**Tuning the Fermi velocity of Cd2AsCl (R-3m) through the pressure**

At which pressure does the Fermi velocity of Cd2AsCl (R-3m) reach 6.032 ×10⁵ m/s, within 0.030 ×10⁵ m/s? Calculations with PBE in GPAW should answer this. The available settings are 0, 2, 4 and 6 GPa, and no others.

The search begins at 0 GPa, with a result of 5.637 ×10⁵ m/s. We started at the end of the range, and the result came out too low. That leaves settings on one side only. Next is 2 GPa, which gives 5.862 ×10⁵ m/s. A linear estimate from the last two points puts the target near 3.5 GPa. We run the closest available setting, 4 GPa, and get 6.050 ×10⁵ m/s. That matches 6.032 ×10⁵ m/s within the tolerance, so no more runs are needed.